Search over biaxial strain in the (0001) plane for a target in-plane stress of SiO2 (P6_222)

Calculations with MACE-MPA-0+D3(BJ) in MACE are used to find the biaxial strain in the (0001) plane at which the in-plane stress of SiO2 (P6_222) comes to -4.43 GPa, within 0.40 GPa. The choice of setting is confined to -3, -1.5, +1.5 and +3 %, as runs cannot be performed anywhere else.

A first run was made at +3 %, giving 4.19 GPa. Because more stretching needs more tensile stress, a value that is too high indicates on which side the next setting should lie. The run is therefore made with -1.5 %. It gives -2.25 GPa. The linear estimate based on the last two runs is about -3.0 %. Since -3 % is the nearest available setting, it was chosen, giving -4.48 GPa. The result lies within the tolerance of the target, and no further runs are made. In total, three runs were required.